We search 14 films that contain lithium for a crystal with an ionisation energy of 5.458 eV, accepting deviations up to 0.200 eV. Each candidate is calculated separately with r2SCAN in the unnamed plane-wave code.

The table below gives, for each candidate, the mean nearest-neighbour distance obtained in earlier calculations.

| candidate | crystal structure | film | mean nearest-neighbour distance (Å) |
|---|---|---|---|
| LiZnP(110) | – | 14 Å, Li at the surface | 2.4402 |
| LiAgCl2(10-10) | R-3m | 8.6 Å | 2.4323 |
| Li2TaNbO6(11-20) | R-3 | 10.3 Å | 1.8848 |
| LiCl(110) | rock salt | 3.6 Å | 2.2947 |
| Li2ClF(110) | P4/mmm | 11.8 Å | 2.1416 |
| LiCoF4(010) | P2_1/c | 9.6 Å | 1.8603 |
| Li2GeO3(100) | Cmc2_1 | 14.5 Å | 1.7929 |
| Na2LiRh3O6(010) | C2/m | 14.1 Å | 2.0793 |
| LiAgF4(001) | P2_1/c | 8.1 Å | 1.8460 |
| LiCuS(11-20) | P6_3/mmc | 5.8 Å | 2.2526 |
| Li2TaSbO6(11-20) | R-3 | 5.2 Å | 1.9007 |
| Li2SnN2(11-20) | P-3m1 | 9.8 Å | 2.0577 |
| LiNbO3(001) | C2/c | 14.7 Å | 1.8817 |
| LiGaTe2(11-20) | – | 11 Å, Te at the surface | 2.5762 |

Since earlier results for films that contain lithium show a lower ionisation energy mostly accompanying a larger mean nearest-neighbour distance, this relation serves as a guide in the search. The search starts with Li2ClF(110), whose ionisation energy is calculated to be 7.814 eV. Because the last result is too high, we move to LiGaTe2(11-20), whose mean nearest-neighbour distance of 2.5762 Å is larger. The calculation yields 5.426 eV. After two runs, LiGaTe2(11-20) is found to meet the target of 5.458 eV, with a value of 5.426 eV.